# Which of the films with (010) faces meets the band gap requirement

Goal: pick, from 9 films with (010) faces, a crystal with a band gap of 2.355 eV within 0.090 eV. The band gap comes from PBEsol runs in VASP 6.6.1, one candidate at a time. The table below lists the mean nearest-neighbour distance of each candidate from earlier calculations.

```
candidate        crystal structure    film  mean nearest-neighbour distance (Å)
ScAlN2(010)                   Pmmn   6.5 Å                                 2.08
GaIn4AsP4(010)                  Cm   4.1 Å                                 2.43
AlAuS3(010)                     Cc  22.5 Å                                 2.30
HfWN2O2(010)                    Pc   5.0 Å                                 1.90
Sc2GaN3(010)                  Immm   6.7 Å                                 2.16
HfGeO4(010)                 P2_1/m   3.9 Å                                 1.81
Al3Ga2AsP4(010)                 Cm   3.9 Å                                 2.30
TiTaGe2(010)                  Amm2   6.0 Å                                 2.60
IrTe2(010)                    C2/m   4.0 Å                                 2.51
```

Among films with (010) faces, those with a larger mean nearest-neighbour distance mostly have a smaller band gap, according to earlier results. We use this to choose the next candidate. First, AlAuS3(010) yields 0.272 eV. To raise the value, we pick a crystal with a smaller mean nearest-neighbour distance, HfWN2O2(010) at 1.90 Å. It gives 2.366 eV. That result matches the target within the tolerance, and this crystal is the one the search looks for.